Determining the biaxial strain in the (001) plane needed for a given mean nearest-neighbour distance of Al2Ru (Fddd)

We wish to determine the biaxial strain in the (001) plane that brings the mean nearest-neighbour distance of Al2Ru (Fddd) to 2.5731 Å, to within 0.0007 Å. The calculations are made in the unnamed code with r2SCAN. In the present case, a calculation can be run at -2, -1, 0, +1 and +2 % only.

The first run, at +1 %, gives 2.5663 Å. The result falls short of the target. With only one point, the right direction is unknown, so a second calculation follows at +2 %. It gives 2.5628 Å. The last two runs define a straight line, which crosses the target at approximately −0.9 %. At the nearest available setting, −1 %, we obtain 2.5732 Å. The result meets the target of 2.5731 Å within the tolerance, and no further runs are needed.